The question addressed here is which of 9 crystals that contain lead has an elastic constant C44 of 22.2 GPa, within 3.0 GPa. The elastic constant C44 is calculated with rVV10 in VASP, one candidate at a time.

The table below gives, for each candidate, the volume per atom from earlier calculations.

```
candidate          structure  volume per atom (Å³)
CdPbS2                P4/mmm                  24.4
GePbC2                 P-6m2                  19.0
SnPbO3      cubic perovskite                  14.1
PbZrO3      cubic perovskite                  14.8
HfPbO3      cubic perovskite                  14.4
PbSb2Te2S2              R-3m                  30.1
TiSnPb2O6               P4mm                  14.5
GePbO2                P4/nmm                  17.9
Pb3I5Br                 P3m1                  42.0
```

In earlier results for crystals that contain lead, the volume per atom and the elastic constant C44 mostly move in opposite directions: a larger volume per atom goes with a lower elastic constant C44. This is used to select candidates. Starting with Pb3I5Br, the calculation gives an elastic constant C44 of 7.1 GPa. With the value too low, PbSb2Te2S2 is chosen next for its smaller volume per atom of 30.1 Å³. Its result is 22.5 GPa. Having reached the target after two runs, the search ends with this crystal.